Tuning the density of Si2GeSnO8 (Pm) by biaxial strain in the (100) plane

We search for the biaxial strain in the (100) plane that brings the density of Si2GeSnO8 (Pm) to 5.583 g/cm³. The tolerance is 0.007 g/cm³. All runs use rigid-ion Morse in LAMMPS. The settings available for runs are -2.25, -1.5, -0.75 and 0 %, and no others.

At −2.25 %, the first run yields 5.632 g/cm³. So far the result is too high. Since stretching a crystal usually lowers its density, the next run uses −0.75 %. The result is 5.540 g/cm³.

A linear estimate from the last two runs points to about −1.45 %. We run at −1.5 %, the closest setting available. The result is 5.586 g/cm³. That is within the tolerance. The search ends at −1.5 %, with 5.586 g/cm³, after three runs.